Which of these 11 crystals of space group R3m reaches a maximum zone-centre phonon frequency without LO shift of 654.7 cm⁻¹? A miss of up to 20.0 cm⁻¹ is allowed. We compute the maximum zone-centre phonon frequency without LO shift of one candidate after another, using PBEsol in the unnamed code.

From earlier calculations we have the volume per atom of all candidates. The table lists them.

```
candidate    volume per atom (Å³)
Mg2ZnCd2Te5                  32.6
Al4GaAs5                     22.8
Ga4SbAs2P                    23.4
ScZnInO4                     12.5
Al4GaP5                      20.4
ZrHfCO                       12.2
Al2GaInP4                    21.5
Ga2BiSb                      30.1
Al4GaN5                      10.7
Nb3CN                        12.5
TaWMoC2                      11.8
```

We use a rule from earlier results for crystals of space group R3m. A larger volume per atom usually comes with a lower maximum zone-centre phonon frequency without LO shift. This guides the choice. We begin with Mg2ZnCd2Te5. It gives 276.3 cm⁻¹. The value falls short. We choose Al4GaP5 next, since its volume per atom, 20.4 Å³, is smaller. It gives 470.2 cm⁻¹. The result is below the target. We move to ScZnInO4, with a smaller volume per atom of 12.5 Å³. Its result is 621.6 cm⁻¹. A straight line through the last two results puts the target at a volume per atom of about 10.8 Å³. Of the candidates left, Al4GaN5 comes nearest, at 10.7 Å³, and it gave 837.5 cm⁻¹. The last two results, joined by a straight line, point to a volume per atom of roughly 12.2 Å³. Next: ZrHfCO (12.2 Å³), result 657.9 cm⁻¹. This is the crystal we were looking for.